Goal: find the strain along [010] under uniaxial stress that gives Ta2AsP (Imm2) a density of 11.583 g/cm³, to within 0.008 g/cm³. Method: r2SCAN in the unnamed plane-wave code. Runs are possible only at 0, +1.5, +3 and +4.5 %.

The first run is at 0 %. It gives 11.746 g/cm³. The current result is too high. We know that stretching a crystal usually lowers its density. So we move to +3 %. The result there is 11.638 g/cm³.

The last two runs define a straight line. It meets the target at roughly +4.5 %. At +4.5 %, the nearest setting, we get 11.581 g/cm³. That is close enough to 11.583 g/cm³. We stop here.